Here the candidates are 14 crystals of four elements, and the target is a Debye temperature of 293 K within 10 K. We compute it with MACE-MPA-0 in MACE 0.3.16 for one crystal at a time. Earlier calculations give the volume per atom of each candidate, as listed in the table below.

```
candidate    structure  volume per atom (Å³)
Ti3Ta3Al2C4       P3m1                12.796
TaNbGa2O8        I-4m2                11.391
ScGa2InO6        P-3m1                11.684
YSc2Al2Sb5         R3m                25.709
NaLi3TiSe4       P-43m                26.530
B6As2PN3          P31m                 9.666
Sr3HfTa2O9        Cmmm                13.659
HfTa2Nb2N5        I4mm                11.156
Hf2SiGeO8         P2/c                11.430
ZrFe6SiGe5       P-6m2                13.579
Al3In2As4P          Cm                25.010
CaZrPI             R3m                25.183
AlGaAg2O4        P-3m1                12.016
Zr6FeTeS           P-6                19.869
```

Earlier results for crystals of four elements show that those with a larger volume per atom mostly have a lower Debye temperature. We use this to decide which candidate to try next. The first candidate is Hf2SiGeO8, and its Debye temperature comes out as 526 K. That is too high, so the next candidate has a larger volume per atom: Zr6FeTeS, with 19.869 Å³. It gives 328 K. The value exceeds the target, so Al3In2As4P, with a larger volume per atom of 25.010 Å³, comes next and gives 299 K. So this is the crystal we were looking for.